**Screening crystals that contain tantalum for a given density of states near the Fermi level**

We search 12 crystals that contain tantalum for a density of states near the Fermi level of 0.503 states/eV per atom, within 0.040 states/eV per atom. Each candidate is calculated in turn with PBEsol in Quantum ESPRESSO. The mean atomic mass of each candidate is already known. The table lists it.

| candidate | mean atomic mass (u) |
|---|---|
| TaNb (P2_1/m) | 137 |
| TaC (P-62m) | 96 |
| TaV (P2_1/m) | 116 |
| ZrTa2C3 (I4/mmm) | 82 |
| TaSbSe5 (I4mm) | 100 |
| TiTaAlMo (P4mm) | 88 |
| Zr2TiTaSi4 (Pmm2) | 65 |
| TaAl2Pt (Pmc2_1) | 107 |
| Ta2C (P-31m) | 125 |
| TaAsSe4 (Cmmm) | 95 |
| TaPtGe (P4/nmm) | 150 |
| HfTaNbRu3 (P4mm) | 126 |

Earlier results for crystals that contain tantalum show that those with a higher mean atomic mass mostly have a higher density of states near the Fermi level. This guides the choice of candidate. First comes TaAsSe4. Its result is 0.264 states/eV per atom. The value falls short of the target. A higher mean atomic mass is called for. TaAl2Pt has 107 u and gives 0.501 states/eV per atom. This meets the target of 0.503 states/eV per atom, so the search ends here.